Which of 9 crystals that contain oxygen has a shear modulus of 88.1 GPa, to within 3.0 GPa? To answer this, candidates are calculated one after another with PBEsol, using the unnamed code. For each candidate, the volume per atom has been determined in earlier calculations. These values are as follows.

| candidate | volume per atom (Å³) |
|---|---|
| Mg2SiGeO6 (R3) | 9.306 |
| Ti2O3 (R-3c) | 10.174 |
| AlGa3O6 (R3) | 9.410 |
| ZrHfCO (P3m1) | 12.119 |
| TiO2 (C2/m) | 11.809 |
| MgZn3O4 (P4/mmm) | 9.624 |
| TiWO4 (Imm2) | 16.045 |
| MgZr2O5 (Cmcm) | 13.372 |
| Fe2TeSO8F2 (C2) | 12.914 |

The choice among the candidates draws on earlier results for crystals that contain oxygen, in which those with a larger volume per atom mostly have a lower shear modulus.

The first candidate is Mg2SiGeO6, whose shear modulus comes out as 110.2 GPa. Since the value exceeds the target, the next candidate was chosen with a larger volume per atom. This is Ti2O3, at 10.174 Å³, and the result was 89.8 GPa. As this agrees with the target of 88.1 GPa, the crystal in question is the one sought, found after two runs.